For Li2InSn (Heusler), the pressure is adjusted until the mean nearest-neighbour distance comes to 2.9142 Å, within 0.0070 Å. The mean nearest-neighbour distance is calculated with PBEsol in VASP. Runs are available only at 0, 2, 4, 6 and 8 GPa.

Run one is at 4 GPa and gives 2.8329 Å. The last result was too low. The next setting was chosen on the side indicated by a known effect. That effect is that pressure usually brings the atoms closer together. With 2 GPa, the value is 2.8696 Å. From a straight line through the last two runs, the target lies at about −0.4 GPa. At 0 GPa, the nearest setting, the result is 2.9136 Å. The target is met at 0 GPa, with 2.9136 Å.